The search covers 10 crystals that contain oxygen and looks for a mean nearest-neighbour distance of 1.90 Å within 0.02 Å. Each candidate is calculated in turn with r2SCAN in the unnamed plane-wave code.

The mean atomic mass is available for all candidates beforehand:

```
candidate	structure	mean atomic mass (u)
Ti4SN4O	Cm	29.6
Ba2In2O5	Ima2	64.9
Li2TaNbO6	R-3	38.4
VSiO2	R-3m	27.8
Sc2TiSnO7	Cm	33.5
TaNbBi2O8	P2	68.3
V2MoO8	Cmm2	29.6
Lu3YO6	Cm	71.0
KWO3	cubic perovskite	54.2
ZrTiO4	I4_1md	33.8
```

In earlier results on crystals that contain oxygen, mean atomic masses and mean nearest-neighbour distances mostly rise together, a higher mean atomic mass going with a larger mean nearest-neighbour distance. The search relies on this. Run 1: VSiO2, giving 1.84 Å. Next, with a higher mean atomic mass: ZrTiO4 (33.8 u), giving 1.97 Å. This is too high, so the next candidate has a lower mean atomic mass: V2MoO8, with 29.6 u. It gives 1.72 Å. From a straight line through the last two runs, the target lies near a mean atomic mass of 32.6 u. Sc2TiSnO7 (33.5 u) is nearest among the rest and gives 1.91 Å. This crystal is the match, found after four runs.